The aim is to find the biaxial strain in the (10-10) plane that brings the mean nearest-neighbour distance of Zn5Se2S3 (R3m) to 2.3186 Å, within a tolerance of 0.0030 Å. The calculations are carried out with LDA in VASP. The accessible settings are limited to -1.5, 0, +1.5 and +3 %, and the answer is therefore confined to these values.

A first calculation was made at 0 %. It gave 2.3277 Å. Since the value so far is too high and stretching a crystal usually moves its atoms apart, the search continued with -1.5 %. This run gave 2.3119 Å. No available setting gives a result within the tolerance. The two settings on either side of the target of 2.3186 Å are -1.5 % and 0 %, and the closer of them is -1.5 %, which gave 2.3119 Å. Linear interpolation between their results indicates a setting of about -0.9 %.